Task: find the biaxial strain in the (100) plane at which Ca4HfN4 (P-1) has a density of 4.223 g/cm³, give or take 0.010 g/cm³. Each run uses r2SCAN in VASP 6.6.1. Only a fixed set of settings is allowed: -2, -1, 0, +1 and +2 %.

Run one, at 0 %, returns 4.323 g/cm³. The current value is too high. It is known that stretching a crystal usually lowers its density. This points towards +1 %, which gives 4.272 g/cm³. A linear estimate from the last two points puts the target near +2.0 %. We run at +2 %, the closest setting on offer, and get 4.222 g/cm³. That is close enough to 4.223 g/cm³. The search stops after three runs.